The aim is to find, among 8 crystals of space group Pmna, one with a minimum direct gap of 0.9 eV, within 0.1 eV. Candidates are calculated one at a time with PBE in GPAW.

Values of the formation energy from earlier calculations are collected below for all candidates.

| candidate | formation energy (eV/atom) |
|---|---|
| CdPdO2 | -0.6961 |
| Sr2ZrHfO6 | -3.3124 |
| MgPdO2 | -1.4550 |
| ZnPdO2 | -0.8493 |
| SiGe | 0.0207 |
| Sr2ZrSnO6 | -2.7580 |
| HgPdO2 | -0.3521 |
| Sr2ZrTiO6 | -3.1887 |

The choice is guided by earlier results for crystals of space group Pmna: those with a higher formation energy mostly have a smaller minimum direct gap.

1. Starting with ZnPdO2, the minimum direct gap comes out as 1.2 eV.
2. Since the result is too high, HgPdO2 is chosen for its higher formation energy (-0.3521 eV/atom). It gives 0.2 eV.
3. From a linear estimate through the last two results, the target lies near a formation energy of -0.7001 eV/atom. The closest remaining candidate is CdPdO2, at -0.6961 eV/atom, giving 0.9 eV.

The search is complete, since this crystal's result is within the tolerance.